Search over 11 crystals of space group Fm-3m for a minimum direct gap of 8.675 eV, within 0.300 eV. One mBJ calculation per candidate, run in VASP. All geometries come from a prior relaxation with r2SCAN.

The mean atomic mass is already known for every candidate:

<table>
<tr><th>candidate</th><th>mean atomic mass (u)</th></tr>
<tr><td>Sr2TaInO6</td><td>57</td></tr>
<tr><td>K2SiF6</td><td>24</td></tr>
<tr><td>Ba2TaInO6</td><td>67</td></tr>
<tr><td>Ba2LiReO6</td><td>56</td></tr>
<tr><td>Cs3As</td><td>118</td></tr>
<tr><td>Cs2PtI6</td><td>136</td></tr>
<tr><td>Sr2ZrTiO6</td><td>41</td></tr>
<tr><td>Sr2VInO6</td><td>44</td></tr>
<tr><td>Tl2SnCl6</td><td>82</td></tr>
<tr><td>Ba2ScNbO6</td><td>51</td></tr>
<tr><td>Rb2KAsF6</td><td>40</td></tr>
</table>

For crystals of space group Fm-3m, earlier results link mean atomic mass and minimum direct gap: where the mean atomic mass is higher, the minimum direct gap is mostly smaller. This sets the order of the search.

1. The search starts at Ba2ScNbO6, which gives a minimum direct gap of 3.634 eV.
2. Too low. K2SiF6, whose mean atomic mass is 24 u, is lower in mean atomic mass and gives 11.979 eV.
3. A linear estimate puts the target at a mean atomic mass of about 35 u. Rb2KAsF6 comes nearest with 40 u and yields 5.820 eV.

Outcome of the search: no match. By the guiding rule and the data, the wanted mean atomic mass lies between 24 u and 40 u, and no untried candidate has a value between these two. Runs made: three runs. Closest value: 5.820 eV, for Rb2KAsF6.